**Finding a target band gap among crystals of space group R3**

Goal: a band gap of 3.837 eV, to within 0.200 eV. The candidates are 11 crystals of space group R3. r2SCAN calculations in VASP 6.6.1 are run for one at a time. The volume per atom of every candidate is known from earlier calculations. Here they are.

```
candidate    volume per atom (Å³)
KLiNb2O6                   12.523
K6NbVSe8                   31.994
AlGa2InS6                  18.892
Al2SnPbO6                  10.909
Co3RuSi3Ge                 11.651
Mg2TiSiO6                   9.449
Y2GaInO6                   12.836
Pd4Sb4Te3Se                23.527
Li2SbAsO6                  10.341
Pt4BiSb7                   23.258
PtBiSb                     24.382
```

Earlier results for crystals of space group R3 show a trend. Those with a larger volume per atom mostly have a smaller band gap. This guides the choice.

The first candidate is K6NbVSe8. Its band gap comes out at 1.580 eV.

That is too low. So a crystal with a smaller volume per atom comes next: Pd4Sb4Te3Se, whose volume per atom is 23.527 Å³. It gives 0.000 eV.

This goes against the rule of thumb. Pd4Sb4Te3Se moved the result away from the target. Other factors matter besides volume per atom. The search continues. Since the value fell short of the target, the next candidate had a smaller volume per atom. This was Mg2TiSiO6 (9.449 Å³), which gave 3.910 eV.

Close enough. This is the crystal with a result near 3.837 eV, and no more candidates are needed.